This search targets a minimum direct gap of 5.5 eV, within 0.2 eV, among 10 crystals of four elements. Each candidate is calculated separately with PBE0@PBE in GPAW. Before the calculations, each crystal structure was relaxed with PBE. Each candidate's mean atomic mass, known in advance, is given in the table.

```
candidate,structure,mean atomic mass (u)
Mg2Se3C2O3,C2,35.75
MgBeCd2Te4,Cm,96.07
LaYAl2O6,R32,37.78
SrCaTeS,R3m,71.84
LaTaPb2O6,Amm2,83.03
HfSi2SnO8,P2,40.11
Li2HClO,Pnma,13.27
AlGaInAs3,Imm2,72.72
KYZr2O6,Amm2,40.64
SrZr2PbO6,Pmm2,57.33
```

Prior data on crystals of four elements link a higher mean atomic mass with a smaller minimum direct gap in most cases. This relation directs the search. Starting with Li2HClO, we obtain a minimum direct gap of 7.6 eV. Since the value lies above the target, we choose KYZr2O6, a crystal with a higher mean atomic mass (40.64 u). It returns 6.8 eV. Linear estimation gives a mean atomic mass of about 85.12 u for the target. Among the candidates left, LaTaPb2O6 lies nearest at 83.03 u, and its result is 5.0 eV. The last two results, joined by a straight line, point to a mean atomic mass of roughly 71.25 u. SrCaTeS, with 71.84 u, is nearest among those left and returns 3.9 eV. SrCaTeS departs from the rule of thumb, as its result lies further from the target. Factors beyond mean atomic mass play a role. Since the value lies below the target, we choose SrZr2PbO6, a crystal with a lower mean atomic mass (57.33 u). It returns 5.6 eV. This crystal meets the target of 5.5 eV within the tolerance, so the search stops here.